The aim is to find the biaxial strain in the (0001) plane at which ZrNbN2 (P-6m2) has a strain normal to the plane of -2.094 %, within 0.200 %. The strain normal to the plane is calculated with SevenNet-l3i5 in SevenNet. The available settings are limited to -3, -1.5, +1.5 and +3 %.

The search begins at -3 %, with a result of 1.916 %.

It is known that a crystal that is stretched in a plane usually gets thinner across it. With the value so far too high, the search moves to -1.5 %, which yields 0.965 %.

From a linear estimate through the last two points, the target lies at about +3.3 %. The run at the nearest available setting, +3 %, gives -2.203 %.

This run is within the tolerance, and the search concludes after three runs.